We look for a crystal among 10 crystals of space group R-3c whose volume per atom is 10.906 Å³, to within 0.200 Å³. Each candidate is calculated in turn, using PET-OMat-S in UPET 0.3.1.

The following table gives the mean atomic mass of all candidates. These values were available before the search.

<table>
<tr><th>candidate</th><th>mean atomic mass (u)</th></tr>
<tr><td>AlF3</td><td>21</td></tr>
<tr><td>In2O3</td><td>56</td></tr>
<tr><td>TiBO3</td><td>21</td></tr>
<tr><td>SO3</td><td>20</td></tr>
<tr><td>Ga2O3</td><td>37</td></tr>
<tr><td>Al2O3</td><td>20</td></tr>
<tr><td>CaGeO3</td><td>32</td></tr>
<tr><td>MnCO3</td><td>23</td></tr>
<tr><td>DyAlO3</td><td>47</td></tr>
<tr><td>Ga2S3</td><td>47</td></tr>
</table>

Among crystals of space group R-3c, a higher mean atomic mass mostly goes with a larger volume per atom. The search uses this rule to choose the next candidate. First, TiBO3 is calculated. The result is 9.630 Å³. The target is higher than this result. A candidate with a higher mean atomic mass is therefore chosen. CaGeO3, at 32 u, gives 14.899 Å³. The target is estimated at a mean atomic mass of about 24 u by a straight line through the last two points, and MnCO3, with 23 u, is the closest remaining choice. It gives 10.770 Å³. This matches the target of 10.906 Å³ within the tolerance. It is the crystal that was sought.